Which of the 11 films that contain iodine reaches an electron affinity of 3.156 eV, within 0.100 eV, follows from calculations with HSE06@PBE in GPAW, run for one candidate at a time. Before these calculations, a relaxation with PBEsol fixed the crystal structures.

The table below lists the band gap for each candidate, taken from earlier calculations.

```
candidate        crystal structure                     film  band gap (eV)
Rb2Na3I5(110)                    –  11 Å, Rb at the surface           4.01
Zn2PI(11-20)                  P3m1                    4.0 Å           3.71
KI(001)                  rock salt                   17.5 Å           4.94
Mg3H2I2Cl2(100)                  –    7 Å, I at the surface           3.37
Rb3I2Br(110)                P4/mmm                   12.1 Å           4.32
PtI2(010)                   P2_1/c                   12.8 Å           1.03
LiIO3(10-10)                  P6_3                    4.7 Å           5.89
Ca2IN(11-20)                  R-3m                    5.6 Å           1.53
CsRbSiI5Br(010)               Imm2                    7.9 Å           1.49
Cd2PI(11-20)                  P3m1                    4.3 Å           3.04
Cs2SnI4Br2(110)               Imm2                   19.8 Å           1.21
```

Among films that contain iodine, a larger band gap mostly goes with a smaller electron affinity, according to earlier results. The search uses this to choose candidates. The first candidate is Rb3I2Br(110). Its electron affinity is 1.432 eV. Since the value lies below the target, the search picks Cd2PI(11-20), whose band gap of 3.04 eV is smaller. It gives 3.116 eV. This crystal is the one the search looks for, so the search stops here.